### Looking through crystals that contain tellurium for a wanted density

Candidates: 11 crystals that contain tellurium. Wanted: a density of 6.344 g/cm³, allowing 0.200 g/cm³. Each is calculated in turn with PBEsol in VASP. Known mean atomic mass for all candidates:

| candidate | structure | mean atomic mass (u) |
|---|---|---|
| MgHg4Te2Se3 | R3m | 132 |
| Sn2TeSe | Cm | 111 |
| Rb2Pd3Te4 | Fddd | 111 |
| CaPb3Te4 | Pm-3m | 147 |
| Hg5Te4Se | I4/mmm | 159 |
| K2In2TeSO2 | Pmm2 | 62 |
| MgPb2TeSe2 | Imm2 | 121 |
| Sb4Te3S3 | Cm | 97 |
| K2Te | antifluorite | 69 |
| ZnCu2PbTe4 | I-42m | 114 |
| PtTe2 | Pa-3 | 150 |

Within crystals that contain tellurium, earlier results suggest that a higher mean atomic mass mostly means a higher density. Candidates picked with that in mind.

Started with K2In2TeSO2. Its density comes out at 3.954 g/cm³. The value is too low, so the next pick has a higher mean atomic mass. Sn2TeSe, with 111 u, gives 6.401 g/cm³. Match found: this is the crystal that was looked for. Search closed.